At which pressure does the volume per atom of Al2GaB3N6 (P3m1) reach 8.14 Å³, within 0.02 Å³? Calculations with rev-vdW-DF2 in VASP 6.6.1 are used to find out. For this, the options are 0, 2, 4 and 6 GPa, with nothing outside that list.

At 0 GPa, the first result is 8.28 Å³. So far the result is too high, and pressure lowers the volume per atom. That points to 2 GPa, and the run there gives 8.18 Å³. Right direction, but still short of the target. The next run is further along, at 4 GPa, and gives 8.09 Å³. Between 2 GPa and 4 GPa, two adjacent settings, the result passes 8.14 Å³, yet neither one lands within tolerance. The nearest is 2 GPa, giving 8.18 Å³. A linear estimate places the crossing near 2.9 GPa.